# Tuning the mean nearest-neighbour distance of NbN (WC type) by biaxial strain in the (0001) plane

For NbN (WC type), the biaxial strain in the (0001) plane is varied until the mean nearest-neighbour distance comes to 2.209 Å within 0.001 Å. Method: LDA, program: the unnamed code. No settings other than -0.5, 0, +0.5 and +1 % can be run.

The first run is made at 0 %. Result: 2.204 Å.

The value so far is too low. Since stretching a crystal usually moves its atoms apart, the next setting was taken on the side this indicates: +0.5 %, which gave 2.209 Å. This meets the target of 2.209 Å within the tolerance. No further runs were made.